Problem: find one of 12 crystals of four elements with a maximum zone-centre phonon frequency without LO shift of 305.50 cm⁻¹, allowing 20.00 cm⁻¹. Calculations use rVV10 in the unnamed code, one candidate at a time. From earlier calculations, the candidates have the following volume per atom:

| candidate | structure | volume per atom (Å³) |
|---|---|---|
| NbMo2SnS8 | P-6m2 | 20.0 |
| GaAsP2S6 | R3 | 23.2 |
| TeH5C5N3 | P-1 | 12.0 |
| In3GeSbSe7 | P3m1 | 26.5 |
| TiSnSe2S2 | P3m1 | 23.3 |
| GeBi2Te2Se2 | R3m | 31.3 |
| AlGaB2Sb4 | Pmm2 | 26.7 |
| TaSn2BiO6 | Pmm2 | 17.0 |
| HfZnGe2O5 | P3m1 | 15.2 |
| MnCoBr2Cl2 | C2/m | 24.1 |
| ZrHf2Se5S | P3m1 | 25.3 |
| InGe2BiS5 | P3m1 | 23.5 |

Earlier results for crystals of four elements show that those with a larger volume per atom mostly have a lower maximum zone-centre phonon frequency without LO shift. This guides the choice of the next candidate.

A first calculation, for GeBi2Te2Se2, yields a maximum zone-centre phonon frequency without LO shift of 177.90 cm⁻¹. This is too low, so a crystal with a smaller volume per atom is tried next: In3GeSbSe7, whose volume per atom is 26.5 Å³. It gives 193.30 cm⁻¹. The result falls short of the target. We therefore choose ZrHf2Se5S, whose volume per atom is smaller (25.3 Å³), and obtain 287.06 cm⁻¹. The search therefore ends with this crystal.